I searched 11 crystals that contain lithium for a minimum direct gap of 2.0 eV, allowing 0.1 eV either way, calculating one candidate at a time with rSCAN in GPAW.

For reference, this table shows the formation energy of each candidate from earlier calculations.

<table>
<tr><th>candidate</th><th>structure</th><th>formation energy (eV/atom)</th></tr>
<tr><td>KLiSe</td><td>P4/nmm</td><td>-1.389</td></tr>
<tr><td>Li3SbS4</td><td>I-43m</td><td>-0.864</td></tr>
<tr><td>Li6AsClO5</td><td>F-43m</td><td>-2.007</td></tr>
<tr><td>LiH</td><td>rock salt</td><td>-0.469</td></tr>
<tr><td>LiScF4</td><td>R-3m</td><td>-3.797</td></tr>
<tr><td>NaLi7O4</td><td>P-43m</td><td>-1.816</td></tr>
<tr><td>Li7AgO4</td><td>P-43m</td><td>-1.606</td></tr>
<tr><td>RbLiSe</td><td>P4/nmm</td><td>-1.358</td></tr>
<tr><td>Li2S</td><td>antifluorite</td><td>-1.514</td></tr>
<tr><td>LiAlSi</td><td>half-Heusler</td><td>-0.265</td></tr>
<tr><td>CsLiSe</td><td>P4/nmm</td><td>-1.347</td></tr>
</table>

Earlier results show that, among crystals that contain lithium, a higher formation energy mostly goes with a smaller minimum direct gap. This guided which candidate I tried next. The first candidate was KLiSe. Its minimum direct gap came out as 3.2 eV. The result was above the target, so the next run was LiH, with its higher formation energy of -0.469 eV/atom. It gave 3.5 eV. Here LiH went the wrong way, contrary to the rule of thumb. Clearly more than the formation energy matters, and I went on from there. To bring the value down, I turned to a crystal with a higher formation energy. That was LiAlSi, at -0.265 eV/atom, which gave 1.9 eV. This crystal is the one I was looking for, so the search ends here.